### Selecting crystals that contain phosphorus by transverse speed of sound

Which of 11 crystals that contain phosphorus has a transverse speed of sound of 4.751 km/s, within 0.100 km/s? The transverse speed of sound is calculated with r2SCAN in VASP 6.6.1, one candidate at a time.

The table below lists the mean nearest-neighbour distance of every candidate, taken from earlier calculations.

```
candidate  structure  mean nearest-neighbour distance (Å)
AlGa2P3        I-4m2                                2.362
Al2PN         Pmc2_1                                2.025
In2PN         Pmc2_1                                2.277
AlInBiP         P3m1                                2.516
NbP          WC type                                2.543
AlTlAsP         P3m1                                2.494
In3SbAsP          Cm                                2.622
AlInAsP         P3m1                                2.438
Al4PN3         P-43m                                1.990
AlIn2P3        I-4m2                                2.467
InBP2            R3m                                2.127
```

Earlier results for crystals that contain phosphorus show that those with a larger mean nearest-neighbour distance mostly have a lower transverse speed of sound. This guides the choice of candidates.

Candidate 1, In3SbAsP, yields 2.289 km/s.

The result falls short of the target. Moving to a smaller mean nearest-neighbour distance, we take Al2PN (2.025 Å), which gives 5.148 km/s.

A linear estimate from the last two results points to a mean nearest-neighbour distance near 2.108 Å. The closest remaining candidate is InBP2, at 2.127 Å, with 3.471 km/s.

No untried candidate has a mean nearest-neighbour distance between 2.025 Å and 2.127 Å, the range that the results and the search rule point to. The search therefore ends without a result after three runs. The closest computed value was Al2PN's, 5.148 km/s.